### ZnAg2SiS4 (I-4): the biaxial strain in the (001) plane needed for a wanted volume per atom

At which biaxial strain in the (001) plane does the volume per atom of ZnAg2SiS4 (I-4) reach 20.822 Å³, within 0.030 Å³? I answer this with HSE06 calculations in VASP. Available settings: -4.5, -3, -1.5 and 0 %. Calculations at other settings are not possible.

The first run, at 0 %, gives 21.025 Å³.

The value so far is too high. Since stretching a crystal usually gives it more volume, I moved to −3 %, which gives 20.598 Å³.

Drawing a straight line through the last two results puts the target near −1.4 %. At −1.5 %, the nearest setting, I obtain 20.815 Å³.

This meets the target within the tolerance, which ends the search after three runs.